## Finding the biaxial strain in the (100) plane that gives TiTaCo6 (P4/mmm) a set maximum atomic spin moment

We want the biaxial strain in the (100) plane at which the maximum atomic spin moment of TiTaCo6 (P4/mmm) reaches 0.944 μB, within 0.050 μB. LDA calculations in VASP 6.6.1 answer this. All structures are first relaxed with PBE. Only then do we compute the values. We can run the calculation only at 0, +1.5, +3 and +4.5 %.

We start at 0 %. The result is 0.000 μB.

With the first run placed at the extreme end of the range and its result too low, the search could only move in one direction. +3 % was therefore tried next, giving 0.322 μB.

We are closer but not there. So we continue to +4.5 % and get 0.922 μB.

That is close enough to 0.944 μB, and we stop here after three runs.